Matching a prescribed elastic constant C44 within a set of crystals with the Heusler structure

Among 10 crystals with the Heusler structure, we search for one with an elastic constant C44 of 57.1 GPa within 3.0 GPa. Candidates are computed one by one using PET-OMat-S in UPET.

The table below lists the volume per atom of each candidate, known from earlier calculations.

```
candidate	volume per atom (Å³)
MnAg2Sn	18.70
Au2PdSn	18.68
Li2AlAg	15.44
Ta2GaMo	16.82
Al2CoIr	12.77
TiCu2Ag	14.34
AlRu2Mo	14.25
Ac2ZnHg	31.72
VNi2Sn	13.77
Ni2CuAg	12.76
```

Earlier results for crystals with the Heusler structure indicate that those with a larger volume per atom mostly have a lower elastic constant C44, which is used to guide the search.

We begin with Ac2ZnHg, obtaining 22.2 GPa. Since the value is too low, MnAg2Sn is tried next, having a smaller volume per atom of 18.70 Å³. It yields 36.0 GPa. Next is Li2AlAg, whose volume per atom of 15.44 Å³ is smaller. Its result is 45.8 GPa. A smaller volume per atom is needed, and VNi2Sn (13.77 Å³) is calculated next, returning 56.6 GPa. This crystal is the one sought, and the search ends after four runs.